Screening crystals of two elements by maximum zone-centre phonon frequency without LO shift

Which of 13 crystals of two elements has a maximum zone-centre phonon frequency without LO shift of 376 cm⁻¹, within 10 cm⁻¹? We calculated the maximum zone-centre phonon frequency without LO shift for one candidate at a time with LDA in SIESTA. The table gives the volume per atom of each candidate, taken from earlier calculations.

\begin{tabular}{lr}
\hline
candidate & volume per atom (Å³) \\
\hline
Mg2Bi (I4/mmm) & 24.599 \\
Mg3Sb2 (P-3m1) & 25.424 \\
Bi2S3 (R-3m) & 24.416 \\
RhSi (P2\_13) & 12.621 \\
FeNi (P4/mmm) & 10.320 \\
Li3Sb (P4/mmm) & 17.362 \\
ZnGa (P4/mmm) & 15.621 \\
Sb2S3 (R-3m) & 22.969 \\
MgSe (rock salt) & 19.998 \\
HfN (rock salt) & 11.120 \\
BN (Fmm2) & 8.584 \\
Ga2Ru (P4/mmm) & 16.284 \\
MgI2 (CdI2 type) & 32.598 \\
\hline
\end{tabular}

Among earlier results for crystals of two elements, those with a larger volume per atom mostly have a lower maximum zone-centre phonon frequency without LO shift, which guides the choice here.

The search starts with Mg2Bi, giving 216 cm⁻¹. The value is too low, so the next candidate, MgSe, has a smaller volume per atom (19.998 Å³). It yields 202 cm⁻¹. For MgSe the value went the wrong way despite the rule of thumb, which shows that the volume per atom does not decide everything. We carried on. Since the value falls short, we chose Ga2Ru, with a smaller volume per atom of 16.284 Å³, and obtained 287 cm⁻¹. The last two results, taken on a straight line, point to a volume per atom near 12.395 Å³. Next is RhSi, closest at 12.621 Å³. It gives 374 cm⁻¹. This meets the target of 376 cm⁻¹, so it is the crystal in question.